## Matching a required transverse speed of sound within crystals of space group Amm2

Sought: one of 8 crystals of space group Amm2 with a transverse speed of sound of 4.020 km/s, within 0.090 km/s. Candidates are calculated one at a time with PET-OMAD-S in UPET 0.3.1. For each candidate, the volume per atom from earlier calculations is:

\begin{tabular}{lr}
\hline
candidate & volume per atom (Å³) \\
\hline
Si7Sn & 21.587 \\
Sc6AlGa3N10 & 10.469 \\
Al2In2Sb3As & 30.041 \\
Ba2GeSn5 & 29.738 \\
Ca2CdSb & 28.806 \\
Mo3B2C & 10.774 \\
Al2In2SbAs2P & 26.203 \\
Cu3AgPt2 & 13.517 \\
\hline
\end{tabular}

For crystals of space group Amm2, earlier results link a larger volume per atom to a lower transverse speed of sound in most cases. The choice follows this rule. The first candidate is Al2In2SbAs2P, with a transverse speed of sound of 2.447 km/s. The result lies below the target, so Mo3B2C is tried next, as its volume per atom is smaller (10.774 Å³). It gives 3.923 km/s. The value lies below the target, so Sc6AlGa3N10 is chosen for its smaller volume per atom, 10.469 Å³. It yields 5.464 km/s. The search ended without a match. From the results and the search rule, the wanted crystal should have a volume per atom between 10.469 Å³ and 10.774 Å³, but no untried candidate falls in that range. The closest result was that of Mo3B2C, at 3.923 km/s.